NaCl (rock salt): adjusting the biaxial strain in the (001) plane to reach a set volume per atom

Suppose we need NaCl (rock salt) with a volume per atom of 22.5 Å³, within 0.1 Å³. Which biaxial strain in the (001) plane achieves this? Calculations with PBE in Quantum ESPRESSO 7.5 will tell. Calculations are available only at the following settings: -2.4, -1.2, 0, +1.2 and +2.4 %.

The first run, at 0 %, gives 23.2 Å³. Physics tells us that stretching a crystal usually gives it more volume. With the current value too high, the search moves to −2.4 %, which gives 22.4 Å³. Since this result is within the tolerance of the target, no further run is needed.